Among 12 crystals of the NiAs type, one is sought whose volume per atom is 13.17 Å³, within 0.50 Å³. Each candidate is calculated in turn, using PET-OMat-S in UPET.

The mean atomic mass is already known for all candidates. It is given in the table below.

```
candidate  mean atomic mass (u)
NiSi                      43.39
NbTe                     110.25
PtS                      113.57
LuTe                     151.28
HfSe                     128.73
SbSe                     100.37
CoAs                      66.93
YS                        60.48
MoP                       63.46
PtAs                     135.00
MnN                       34.47
VS                        41.50
```

Earlier work on crystals of the NiAs type gives a rule. A higher mean atomic mass mostly means a larger volume per atom. The search follows this rule. The first candidate is YS. Its volume per atom comes out as 21.70 Å³. This lies above the target. A crystal with a lower mean atomic mass is tried next: MnN, at 34.47 u. The result is 8.40 Å³. By a linear estimate, the target needs a mean atomic mass of about 43.80 u. Among the remaining crystals, NiSi is closest (43.39 u). It gives 12.81 Å³. This crystal fits. Three runs were made in all.